Which of the chromium-doped crystals has the wanted gap between filled and empty levels

The task is to find a crystal with a gap between filled and empty levels of 1.289 eV, within 0.060 eV, among 14 chromium-doped crystals. Each candidate is calculated separately with r2SCAN in the unnamed plane-wave code. For each candidate, the distance to the site's neighbours is already known from previous calculations. The table below shows these values.

| candidate | crystal structure | defect | mean distance to neighbours (Å) |
|---|---|---|---|
| NiMoO4 | P2/c | Cr-doped, cell of 24 atoms | 1.981 |
| HfO2 | P4_2/nmc | Cr-doped, cell of 24 atoms | 1.835 |
| WMoTe4 | – | Cr-doped, sheet, cell of 36 atoms | 2.645 |
| SiC | P6_3mc | Cr-doped, cell of 48 atoms | 1.948 |
| SnO2 | P4_2/mnm | Cr-doped, cell of 24 atoms | 1.949 |
| GaCuSe2 | I-42d | Cr-doped, cell of 32 atoms | 2.528 |
| PbSe | rock salt | Cr-doped, cell of 54 atoms | 2.799 |
| InGaZnO4 | R3m | Cr-doped, cell of 28 atoms | 2.046 |
| ZnTe | zinc blende | Cr-doped, cell of 32 atoms | 2.704 |
| GaN | zinc blende | Cr-doped, cell of 54 atoms | 1.954 |
| CoCu2SnS4 | I-42m | Cr-doped, cell of 32 atoms | 2.367 |
| Si | diamond | Cr-doped, cell of 54 atoms | 2.411 |
| Ta2O5 | Cmmm | Cr-doped, cell of 28 atoms | 1.882 |
| Ni2SiO4 | spinel | Cr-doped, cell of 28 atoms | 1.801 |

Among chromium-doped crystals, a larger distance to the site's neighbours has in earlier results mostly gone together with a smaller gap between filled and empty levels. The search draws on this tendency.

1. The search starts with Cr-doped WMoTe4. The result is 0.885 eV.
2. The result falls short of the target. We therefore turn to Cr-doped Si, whose distance to the site's neighbours of 2.411 Å is smaller. Its value is 0.310 eV.
3. For Cr-doped Si, the value moved the wrong way. So the distance to the site's neighbours does not decide the matter alone. The search proceeds. Since the value is too low, the next candidate should have a smaller distance to the site's neighbours. For Cr-doped NiMoO4 (1.981 Å), the result is 0.000 eV.
4. With Cr-doped NiMoO4, the search moves away from the target. The distance to the site's neighbours clearly does not account for everything. We proceed nonetheless. Since the value is too low, the next candidate should have a smaller distance to the site's neighbours. For Cr-doped Ni2SiO4 (1.801 Å), the result is 1.261 eV.

The result falls within the tolerance around the target. This crystal is therefore the one looked for, found after four runs.